## Finding the biaxial strain in the (0001) plane at which Mg4Te3Se (P3m1) reaches a target strain normal to the plane

Which biaxial strain in the (0001) plane gives Mg4Te3Se (P3m1) a strain normal to the plane of -0.469 %? We accept results within 0.090 %. The calculations use GPAW 26.7.0 with PBE. The choice is limited to -1, -0.5, +0.5 and +1 %. A run at a setting in between is not possible.

Our first calculation is at +1 %. It yields -0.869 %.

So far the result is too low. Because a crystal that is stretched in a plane usually gets thinner across it, the next setting is -0.5 %. It gives 0.430 %.

The linear estimate from the last two runs is about +0.54 %. The closest setting we can use is +0.5 %. There the result is -0.433 %.

The result lies within the tolerance of the target value. We stop.